Calculations with PET-MAD-S 1.6 in UPET 0.3.1, carried out for one candidate at a time, are used to find which of 13 crystals of space group Pmm2 that contain tungsten has a mean nearest-neighbour distance of 2.587 Å within 0.030 Å. The table below lists the candidates together with their known mean atomic mass.

| candidate | mean atomic mass (u) |
|---|---|
| TiWCN | 64 |
| NbWSiC | 79 |
| W3MoO12 | 52 |
| Nb3Al2W3 | 111 |
| VWCN | 65 |
| TiNbW2Si4 | 78 |
| WTeO6 | 51 |
| HfWC2 | 97 |
| WMoC2 | 76 |
| ZrWS2 | 85 |
| TaWMo2P4 | 85 |
| VWN2 | 66 |
| TiWGe2 | 94 |

The choice of candidates rests on a trend seen in earlier results for crystals of space group Pmm2 that contain tungsten, where a higher mean atomic mass mostly comes with a larger mean nearest-neighbour distance.

1. For the first candidate, WTeO6, the calculation gives 1.862 Å.
2. A result below the target calls for a crystal with a higher mean atomic mass. The next candidate, HfWC2 (97 u), gives 2.226 Å.
3. As the result falls short of the target, the next candidate has a higher mean atomic mass. This is Nb3Al2W3, at 111 u, which gives 2.601 Å.

This crystal thus meets the target of 2.587 Å within the tolerance and ends the search after three runs.